**Finding the biaxial strain in the (0001) plane at which PtMo (WC type) reaches a set Fermi velocity**

This search looks for the biaxial strain in the (0001) plane that gives PtMo (WC type) a Fermi velocity of 5.769 ×10⁵ m/s, within 0.008 ×10⁵ m/s. All runs use WC in Quantum ESPRESSO. Calculations can be done for -3, -2, -1 and 0 % and for no other settings.

Starting point: 0 %. Result: 5.685 ×10⁵ m/s. Run one was at an extreme setting. The value was below the target. Only one direction is left to search. −1 % was tried next. Result: 5.770 ×10⁵ m/s.

The value is within the tolerance. The target was 5.769 ×10⁵ m/s. Runs made: two runs. Between the runs, interpolation gives about −0.99 % for exactly 5.769 ×10⁵ m/s.